The objective is to find, among 15 crystals that contain chromium, a crystal whose maximum atomic spin moment is 3.169 μB within 0.040 μB. Each candidate is calculated separately with r2SCAN in VASP 6.6.1.

The following table summarises the mean nearest-neighbour distance of the candidates, taken from earlier calculations.

```
candidate    structure  mean nearest-neighbour distance (Å)
MgCr2S4         spinel                                2.422
Y3CrO6           P-62m                                2.054
LaCrSe3           R-3c                                2.620
TiTa2CrO8         Imm2                                1.975
Hf3Cr3C4          P3m1                                2.118
CrSO6           P4/mmm                                1.662
TiCrAgS4          Imma                                2.434
Hf3Ti3Cr2N8       Immm                                2.120
Sr2CrO4         I4/mmm                                2.093
Cr5AlSi4        P4/mmm                                2.503
LiCrO2            C2/m                                2.023
CrFeNiPt          Pmm2                                2.511
HfTiCrN3          Imm2                                2.120
HfNb2CrC4          R3m                                2.205
CrN             I4/mmm                                2.072
```

Among crystals that contain chromium, a larger mean nearest-neighbour distance has in earlier results mostly gone with a larger maximum atomic spin moment. The choice of candidates is guided accordingly. A first calculation, for Hf3Ti3Cr2N8, gives 2.880 μB. The result lies below the target, so HfNb2CrC4 is taken next because of its larger mean nearest-neighbour distance of 2.205 Å. It gives 2.485 μB. Against the expected tendency, HfNb2CrC4 gives a result further from the target. The mean nearest-neighbour distance evidently does not determine the outcome on its own, and the search proceeds. With the result too low, a candidate with a larger mean nearest-neighbour distance is selected, namely CrFeNiPt at 2.511 Å. It yields 3.144 μB. This crystal matches the target of 3.169 μB within the tolerance. The search ends after three runs.